## A search among crystals of three elements for a given effective hole mass

The aim is to identify, among 11 crystals of three elements, one with an effective hole mass of 0.736 mₑ within 0.060 mₑ. The candidates are calculated one after the other with mBJ in VASP 6.6.1. All calculations were performed on structures that had been relaxed with PBEsol beforehand. For each candidate, the band gap has already been calculated. The values are given below.

| candidate | band gap (eV) |
|---|---|
| ScAlN2 (P4/mmm) | 1.67 |
| AlGaO3 (R3c) | 5.88 |
| Zn3HgTe4 (Cm) | 1.53 |
| MgBeSe2 (P3m1) | 3.82 |
| AlInS3 (R3c) | 2.76 |
| NaGaH4 (P4_2/nmc) | 6.04 |
| ZnCd2Se3 (I-4m2) | 2.12 |
| Mn2SeS (C2/m) | 1.24 |
| Mg3ZnSe4 (P-43m) | 3.60 |
| In2CdS4 (spinel) | 2.76 |
| ScNbO4 (Cmmm) | 2.96 |

In earlier results for crystals of three elements, the effective hole mass mostly rises with the band gap, a larger band gap going with a larger effective hole mass. This trend guides the selection.

For the first candidate, NaGaH4, the calculation gives 1.253 mₑ. A crystal with a smaller band gap is needed because the last value is too high. The choice falls on MgBeSe2 (band gap 3.82 eV), which gives 0.706 mₑ. This crystal is therefore the one that was sought, and the search ends.